**The band gap of crystals that contain tin and the search for a target value**

The question in this part is which of 12 crystals that contain tin has a band gap of 0.74 eV, within 0.10 eV, where the band gap is calculated for one candidate at a time with LAK in VASP. These calculations start from crystal structures which had been relaxed with r2SCAN beforehand. Each candidate is listed below together with its mean atomic mass, which was known in advance.

```json
[
  {"candidate": "Zn2SiSnO6 (P2_1/c)", "mean atomic mass (u)": 37},
  {"candidate": "SiGe2SnO8 (Cmmm)", "mean atomic mass (u)": 35},
  {"candidate": "SnSiO4 (P2_1/c)", "mean atomic mass (u)": 35},
  {"candidate": "GeSnO4 (P312)", "mean atomic mass (u)": 43},
  {"candidate": "GeSnTeSe (R3m)", "mean atomic mass (u)": 99},
  {"candidate": "TiSn3S8 (R-3m)", "mean atomic mass (u)": 55},
  {"candidate": "Si5Ge6Sn (Cm)", "mean atomic mass (u)": 58},
  {"candidate": "GeSnO4 (P321)", "mean atomic mass (u)": 43},
  {"candidate": "CuAgSn (I4/mmm)", "mean atomic mass (u)": 97},
  {"candidate": "SiSn2C (Pmn2_1)", "mean atomic mass (u)": 69},
  {"candidate": "ZnSn2Pb3S6 (P4mm)", "mean atomic mass (u)": 93},
  {"candidate": "ZrHf6SnO16 (Amm2)", "mean atomic mass (u)": 64}
]
```

Among crystals that contain tin, previous results suggest that when the mean atomic mass is higher, the band gap is mostly smaller, so this relation was used to select candidates.

Starting with CuAgSn, the band gap comes out as 0.00 eV.

As this is too low, a crystal with a lower mean atomic mass was needed, so SiSn2C (mean atomic mass of 69 u) came next and gave 0.00 eV.

This is too low, so the next candidate should have a lower mean atomic mass: Si5Ge6Sn, with a mean atomic mass of 58 u, which gives 0.77 eV.

This is close enough to the target of 0.74 eV, so this crystal is the one that was sought, found after three runs.